Finding the biaxial strain in the (110) plane that gives Sr2TiNbO6 (P4/mmm) a chosen in-plane stress

This section searches for the biaxial strain in the (110) plane that brings the in-plane stress of Sr2TiNbO6 (P4/mmm) to 3.06 GPa, to within 0.60 GPa, using PBEsol calculations in GPAW. Calculations can be run only at the settings -1.6, -0.8, +0.8 and +1.6 %, so the answer has to be taken from among these values.

At -1.6 %, the first run yields -7.01 GPa. It is known that more stretching needs more tensile stress. As the value obtained so far is too low, the search moves to +0.8 %, and the result there is 3.11 GPa. Since this falls within the tolerance, the search is complete after two runs.